Among 12 crystals that contain germanium, we looked for one with a Young's modulus of 235.8 GPa, within 8.0 GPa. The Young's modulus was calculated with SevenNet-0 in SevenNet 0.13.0, candidate by candidate. Each candidate had a formation energy from previous calculations. These values are listed below.

```
candidate   structure  formation energy (eV/atom)
ThCo2Ge2       P4/nmm                       −0.65
MgHfCdGeO6         R3                       −2.31
Hf2SiGeO8         I-4                       −2.89
Pd4Si3Ge           R3                       −0.48
HfSiGeSnO8         P2                       −2.27
PdPt2RuGe4         Pm                       −0.47
TiPtSiGe           Pm                       −0.58
Ag4GeCS6           Cm                       −0.02
ZrSi3Ge2N8         C2                       −0.68
LaNbGe3      P6_3/mmc                       −0.67
W2Si3Ge          Amm2                       −0.30
SiGeSn2O8       I-4m2                       −1.84
```

Earlier results for crystals that contain germanium showed a pattern. Those with a higher formation energy mostly had a lower Young's modulus. This guided the choice.

The search began with Pd4Si3Ge, which gave 36.0 GPa.

Below the target. A crystal with a lower formation energy was needed. We took Hf2SiGeO8 (−2.89 eV/atom), which gave 241.1 GPa.

The crystal matched the target. We stopped here.